For SnPbO3 (cubic perovskite), the pressure was sought at which the mean nearest-neighbour distance equalled 2.2185 Å to within 0.0020 Å. The mean nearest-neighbour distance was calculated with MACE-MPA-0 using MACE 0.3.16. Only the settings 0, 2.5, 5 and 7.5 GPa were accessible to the calculations.

The search began at 7.5 GPa, where the result was 2.1977 Å. The current value was too low, and because pressure usually brings the atoms closer together, the search turned to the side this implied. At 2.5 GPa the result was 2.2187 Å. This value satisfied the tolerance set for the target, and the search finished after two runs in total. Interpolated between the runs, a value of exactly 2.2185 Å corresponded to about 2.55 GPa.